The task was to set the pressure so that HfNbO4 (P-4m2) had a density of 8.51 g/cm³, within 0.02 g/cm³. Calculations with PET-OMat-S in UPET 0.3.1 answered it. We could run the calculations at 0, 1.5, 3 and 6 GPa and at no other settings.

A first run at 0 GPa came out at 8.35 g/cm³.

Pressure raises the density. The value so far was too low, so this fixed the side to search. We ran 1.5 GPa and obtained 8.43 g/cm³.

A linear estimate put the target at about 3.0 GPa. The next run used 3 GPa, the nearest setting. Result: 8.52 g/cm³.

This was within the tolerance. The search stopped.